## A search among crystals of space group R3m that contain selenium for a given band gap

Which of 10 crystals of space group R3m that contain selenium reaches a band gap of 0.561 eV, within 0.050 eV? Each candidate is calculated in turn with r2SCAN+D4 in VASP. Earlier calculations supply the mean nearest-neighbour distance of the candidates, which the table below collects.

```
candidate     mean nearest-neighbour distance (Å)
InSbSe3                                    2.7594
Sb2TeSe2                                   2.9039
Ga2SeS                                     2.3933
Sb2TeSeS                                   2.8554
BiSbSe3                                    2.8597
ZnCd2HgSe2S2                               2.4904
ZnCdSe2                                    2.4945
Mg4CdSe2S3                                 2.4781
BiSbTe2Se                                  3.0162
CdHgSeS                                    2.5815
```

In crystals of space group R3m that contain selenium, as earlier results show, the band gap mostly falls as the mean nearest-neighbour distance rises, being smaller where the mean nearest-neighbour distance is larger, and the choice follows this.

1. The calculation for Sb2TeSeS, taken first, yields 0.837 eV.
2. Too high. Moving to a larger mean nearest-neighbour distance, the next candidate is Sb2TeSe2 (2.9039 Å), which gives 0.574 eV.

With this value inside the tolerance, the search is complete after two runs.